# Matching a wanted minimum direct gap within a set of crystals that contain titanium

Among 15 crystals that contain titanium, one with a minimum direct gap of 2.186 eV, within 0.080 eV, is sought. Calculations with revTPSS in VASP are run one candidate at a time. Earlier calculations report the volume per atom for all candidates. The values are collected in the following table.

| candidate | structure | volume per atom (Å³) |
|---|---|---|
| SrTiSeO2 | Pmm2 | 17.808 |
| CaTiO3 | cubic perovskite | 11.663 |
| ZrHfTi2O8 | I-4 | 10.746 |
| BaTiO3 | cubic perovskite | 12.953 |
| ZrTiO4 | I4_1md | 11.786 |
| BaTi2PbO6 | Amm2 | 12.725 |
| Sr2TiSnO6 | P4/mmm | 12.950 |
| Li2TiTeO6 | R3 | 9.984 |
| HfTiO4 | P-4m2 | 10.409 |
| TiGe | zinc blende | 24.248 |
| BaTi2PbO6 | I4mm | 12.622 |
| TiPtSi | half-Heusler | 16.662 |
| TiCoSb | half-Heusler | 16.430 |
| TiSnPb2O6 | P4/mmm | 12.903 |
| TiO2 | Pnma | 17.079 |

Earlier results for crystals that contain titanium show a trend. Those with a larger volume per atom mostly have a smaller minimum direct gap. We use this to guide the choice.

First, Li2TiTeO6 is calculated. The result is 2.944 eV.

Too high. A crystal with a larger volume per atom is next. BaTiO3 has 12.953 Å³ and gives 1.959 eV.

Joining the last two results by a straight line points to a volume per atom near 12.269 Å³. BaTi2PbO6 (I4mm) is nearest among those left, with 12.622 Å³, and gives 2.046 eV.

The result is below the target. The next choice is ZrTiO4, with a smaller volume per atom of 11.786 Å³. It gives 2.562 eV.

The search ends without a match. From the results so far and the search rule, the wanted crystal should have a volume per atom between 11.786 Å³ and 12.622 Å³. No untried candidate lies in that range. The closest result was that of BaTi2PbO6 (I4mm), at 2.046 eV.